The effective hole mass of 12 crystals that contain gallium is calculated one by one with r2SCAN (VASP 6.6.1) until one reaches 0.318 mₑ within 0.010 mₑ. Input structures: relaxed with PBE+D3(BJ). Candidates with their band gap, as calculated before:

| candidate | structure | band gap (eV) |
|---|---|---|
| GaInSe2 | R3m | 0.7 |
| GaSe | P6_3/mmc | 1.3 |
| GaInTeSe | R3m | 0.8 |
| Ga4Se3S | R3m | 1.4 |
| GaIn2Se3 | C2/m | 1.1 |
| Ga4TeSe2S | P3m1 | 1.0 |
| AlGaIn4Se3S3 | Cm | 1.7 |
| GaIn3TeSe3 | P3m1 | 0.7 |
| AlGa2InTe4 | P3m1 | 0.5 |
| Ga4TeSe2S | R3m | 1.0 |
| GaIn3Se2S2 | P3m1 | 0.9 |
| ScGaO3 | P3m1 | 2.2 |

The choice of candidates relies on earlier results for crystals that contain gallium, in which a larger band gap has mostly come with a larger effective hole mass.

1. Began with GaIn3Se2S2, which gives 0.296 mₑ.
2. Below target, so larger band gap next: Ga4TeSe2S (P3m1), band gap 1.0 eV, gives 0.313 mₑ.

Accepted as the crystal looked for. Total: two runs.